For HgGeSe2 (Pmn2_1), the biaxial strain in the (001) plane is sought at which the volume per atom equals 22.82 Å³ to within 0.08 Å³. Each run uses PBEsol in Quantum ESPRESSO 7.5. The available settings are limited to -2.4, -1.2, 0, +1.2 and +2.4 %.

We start at 0 %, which gives 23.46 Å³. The value so far is too high. Since stretching a crystal usually gives it more volume, the next setting is -1.2 %, which gives 23.03 Å³. This step was in the right direction but too short. Continuing to -2.4 % gives 22.79 Å³. The result lies within the tolerance, so the search stops here.

The complete sequence of runs described above is given in the following table.

| strain (%) | volume per atom (Å³) |
|---|---|
| 0 | 23.46 |
| -1.2 | 23.03 |
| -2.4 | 22.79 |